This search concerns IrO2 (Pa-3): which biaxial strain in the (111) plane brings its maximum zone-centre phonon frequency without LO shift to 717.6 cm⁻¹, within 2.0 cm⁻¹? Each run is a calculation with PBEsol in the unnamed code. The runs are restricted to the settings -1, 0, +1 and +2 %. Intermediate values cannot be computed.

The initial run at 0 % gives a value of 694.5 cm⁻¹. This is too low. One run does not show which direction to take, so a second run is made at -1 %. It gives 718.9 cm⁻¹.

This agrees with the target of 717.6 cm⁻¹ within the tolerance. The search stops. For exactly 717.6 cm⁻¹, interpolation between the runs gives a setting of about -0.95 %.